### On the biaxial strain in the (0001) plane required for a given in-plane stress of WC (WC type)

The aim is to find the biaxial strain in the (0001) plane at which the in-plane stress of WC (WC type) equals 4.45 GPa, within a tolerance of 0.90 GPa. The calculations use PBE in CP2K. The set of settings at which calculations were possible is limited to -1, -0.5, +0.5 and +1 %.

At -1 %, the initial run yields -9.22 GPa. The value obtained so far is too low. Since more stretching needs more tensile stress, the next run uses +0.5 %, which gives 4.32 GPa. The target is thus reached within the tolerance, and the search ends here.